# Finding a crystal with a wanted band gap among crystals that contain phosphorus

Sought: a crystal among 10 crystals that contain phosphorus with a band gap of 1.3 eV, to within 0.1 eV. Calculations use LDA in Elk 10.4.9, one candidate after another. Before these calculations, all structures had been relaxed with PBE. The mean atomic mass of each candidate is already known:

| candidate | structure | mean atomic mass (u) |
|---|---|---|
| Ga2AsP | P3m1 | 61 |
| GaB3P4 | P-43m | 28 |
| Ga2InAs2P | P3m1 | 73 |
| In2AsP | P3m1 | 84 |
| GaP | R-3m | 50 |
| In3As2P | P3m1 | 88 |
| AlGaAsP | R3m | 51 |
| Al3GaP4 | P-43m | 34 |
| Al3As2P | P3m1 | 44 |
| Al2AsP | P3m1 | 40 |

For crystals that contain phosphorus, earlier results show that the band gap is mostly smaller when the mean atomic mass is higher, so the next candidate is chosen with that in mind.

The first candidate is GaP, and its band gap comes out as 0.7 eV. That is too low, so a crystal with a lower mean atomic mass comes next: Al3GaP4, with 34 u. It gives 1.5 eV. By a straight line through the last two results, the target lies at a mean atomic mass of roughly 38 u. Next is Al2AsP (40 u), with a result of 1.6 eV. Al2AsP goes the wrong way, which shows that mean atomic mass is not all that matters. The search continues from here. Since the value is too high, Al3As2P follows, with its higher mean atomic mass of 44 u. The result is 1.3 eV. This crystal meets the target within the tolerance, which ends the search.